Target: a defect formation energy of 3.282 eV, within 0.090 eV, among 16 oxygen vacancies. Each candidate is calculated separately with PBE in VASP. From earlier calculations, the outward shift of the neighbours of each candidate is already known:

```
candidate      crystal structure                                               defect  mean outward shift of neighbours (Å)
YNbO4                       P2_1            O vacancy (site 1 of 4), cell of 23 atoms                                  0.16
IrRu3O8                     C2/m            O vacancy (site 3 of 3), cell of 23 atoms                                 -0.06
ZrHfO4                        Pc            O vacancy (site 1 of 4), cell of 23 atoms                                  0.00
K2NaNb3O9                   P3m1            O vacancy (site 3 of 3), cell of 29 atoms                                  0.32
ZnCdW2O8                      P2            O vacancy (site 2 of 4), cell of 23 atoms                                 -0.23
LaYNb2O8                      C2            O vacancy (site 1 of 4), cell of 23 atoms                                  0.00
GaBO3                       R-3c                          O vacancy, cell of 39 atoms                                 -0.09
BaSnO3          cubic perovskite                          O vacancy, cell of 39 atoms                                  0.00
MgZn5O6                       R3            O vacancy (site 3 of 4), cell of 23 atoms                                 -0.19
MgZnCdO3                    P3m1  O vacancy (next to 1 Mg and 3 Zn), cell of 23 atoms                                 -0.04
Ga4GeO8                     C2/m  O vacancy (next to 2 Ga and 1 Ge), cell of 25 atoms                                 -0.02
MgZn4Cd3O8                  P3m1            O vacancy (site 7 of 8), cell of 47 atoms                                 -0.02
Mg2AlGa3O8                    Cm            O vacancy (site 6 of 6), cell of 27 atoms                                 -0.04
PdO                     P4_2/mmc                          O vacancy, cell of 31 atoms                                 -0.17
MgZnO2                      C2/m  O vacancy (next to 3 Mg and 3 Zn), cell of 31 atoms                                 -0.05
Hf4Si2GeSnO16              P-4m2            O vacancy (site 3 of 4), cell of 23 atoms                                 -0.44
```

Earlier results for oxygen vacancies show that those with a larger outward shift of the neighbours mostly have a higher defect formation energy as well. That guides which candidate to try. Starting with the O vacancy in MgZn5O6, the calculated defect formation energy is 3.756 eV. The result is above the target, so the next candidate should have a smaller outward shift of the neighbours. The O vacancy in ZnCdW2O8 has -0.23 Å and comes out at 4.043 eV. Against the rule of thumb, the O vacancy in ZnCdW2O8 moved away from the target. Outward shift of the neighbours is a guide, not the whole story. To bring the value down I chose the O vacancy in Hf4Si2GeSnO16, whose outward shift of the neighbours of -0.44 Å is smaller. Its result is 3.337 eV. This result fits, so this crystal is the answer and the search ends.